Searching crystals of three elements for a target band gap

Among 13 crystals of three elements, we seek one whose band gap is 2.7 eV, within 0.1 eV. Calculations with r2SCAN+D3(BJ)-ATM in the unnamed code check the candidates one at a time.

Earlier calculations give the formation energy of each candidate. The table lists them.

| candidate | structure | formation energy (eV/atom) |
|---|---|---|
| TiSiO4 | I-4m2 | -3.048 |
| Nb2AsP | Imm2 | -0.975 |
| Nb2Br3Cl5 | P1 | -1.463 |
| MoPBr | P6_3mc | -0.342 |
| TaPBr8 | P2/m | -0.834 |
| LiNbS3 | R3c | -1.177 |
| HfTiO4 | I-4m2 | -3.537 |
| ZrTiO4 | I-4m2 | -3.499 |
| MgSnO2 | P4/nmm | -1.965 |
| SrLiO2 | P4/mmm | -2.063 |
| TaNbN2 | P-6m2 | -1.329 |
| LuGaO3 | R-3c | -2.921 |
| Zr4NbO10 | Immm | -3.478 |

Earlier results give a useful hint, at least for crystals of three elements. The formation energies and band gaps mostly move in opposite directions. So a candidate with a higher formation energy likely has a smaller band gap.

The first candidate is SrLiO2. Its band gap comes out at 0.0 eV. Too low. HfTiO4 has a lower formation energy, namely -3.537 eV/atom, so it comes next. It gives 2.6 eV. That matches the target of 2.7 eV. The search ends here, after two runs.